Which of these 11 crystals of space group I4/mmm has a transverse speed of sound of 3.840 km/s, within 0.060 km/s? We calculate the transverse speed of sound one candidate at a time with MACE-MPA-0 in MACE 0.3.16.

Earlier calculations provide the mean nearest-neighbour distance for every candidate, listed in the following table.

| candidate | mean nearest-neighbour distance (Å) |
|---|---|
| Sr3Al2O6 | 2.052 |
| Hf4TaC5 | 2.279 |
| Ca2ZnCl2O2 | 2.350 |
| Hf3CN2 | 2.251 |
| Fe2CoNi | 2.512 |
| V8Au | 2.539 |
| SrMnSn2 | 3.002 |
| NiCu2Ru | 2.570 |
| La2AsO2 | 2.564 |
| YAlIn2N4 | 2.170 |
| TiNb2CN2 | 2.131 |

For crystals of space group I4/mmm, earlier results point to a pattern: when the mean nearest-neighbour distance is larger, the transverse speed of sound is mostly lower. We choose candidates with that in mind.

The first candidate is V8Au, and its transverse speed of sound comes out as 2.477 km/s. Too low. We move to a smaller mean nearest-neighbour distance and take Sr3Al2O6, with 2.052 Å, which gives 3.861 km/s. That matches the target 3.840 km/s within the tolerance, so this is the crystal we wanted.